This work finds, by AM05 calculations with SIESTA, the pressure for which the lattice parameter a of V2Sb2P3Cl3 (Pmm2) equals 3.41 Å to within 0.01 Å. Runs are available at 0, 0.5, 1, 1.5 and 2 GPa and at no intermediate values.

Initially, at 0 GPa, the value is 3.43 Å. At this stage the result is too high. It is known that pressure usually shortens the lattice parameters. The search therefore moves to 0.5 GPa, which yields 3.41 Å. This lies within the tolerance of the target, so the search ends after two runs.